What we set out to find was the pressure that brought the linear thermal expansion coefficient at 300 K of AuSn (NiAs type) to 12.41 ×10⁻⁶/K within 0.08 ×10⁻⁶/K, using PBEsol calculations in VASP. Only the settings 0, 0.5, 1, 1.5 and 2 GPa are admissible for the calculations.

We opened with a run at 0 GPa. It returned 14.04 ×10⁻⁶/K. That first run, at the outermost setting, gave a value that was too high. Nothing lay past it, so we went the other way to 1 GPa, and the result was 13.13 ×10⁻⁶/K. A straight line through the last two runs reached the target at about 1.79 GPa. The nearest setting available was 2 GPa, and it gave 12.37 ×10⁻⁶/K. That fell inside the tolerance, and we were done after three runs.

All of the runs from above are collected in the table below, first to last.

```json
[
  {"pressure (GPa)": 0, "linear thermal expansion at 300 K (×10⁻⁶/K)": 14.04},
  {"pressure (GPa)": 1, "linear thermal expansion at 300 K (×10⁻⁶/K)": 13.13},
  {"pressure (GPa)": 2, "linear thermal expansion at 300 K (×10⁻⁶/K)": 12.37}
]
```